The aim is to find, among 9 crystals that contain lead, one with a minimum direct gap of 2.6 eV, within 0.1 eV. Candidates are calculated one by one with r2SCAN in GPAW. Structures come from a prior relaxation with PBEsol.

The mean atomic mass is already known for every candidate:

```
candidate         structure  mean atomic mass (u)
PbTiO3                 Amm2                    61
HgPbTeSe               P3m1                   154
SrPbSe2                R-3m                   113
HfPbO3                 P4mm                    87
Pb3Te2Se              P-6m2                   159
PbAs2O6               P-31m                    50
SnPbO3     cubic perovskite                    75
CsPbI3               P4/mbm                   144
ZnPbO2               P4/nmm                    76
```

Within crystals that contain lead, earlier results indicate that the minimum direct gap is mostly smaller where the mean atomic mass is higher. This guides which candidate comes next. First calculated is SrPbSe2: 1.9 eV. This is too low, so the next candidate has a lower mean atomic mass: ZnPbO2, at 76 u. It gives 1.7 eV. The result for ZnPbO2 moved away from the target, against the rule of thumb, so the mean atomic mass is not all that counts. The search goes on. A lower mean atomic mass should raise the result, so PbAs2O6 (50 u) follows and gives 3.1 eV. A linear estimate gives a mean atomic mass of about 59 u for the target. Among those left, PbTiO3 with 61 u is closest, and its value is 2.6 eV. With this result, the crystal sought is found after four runs.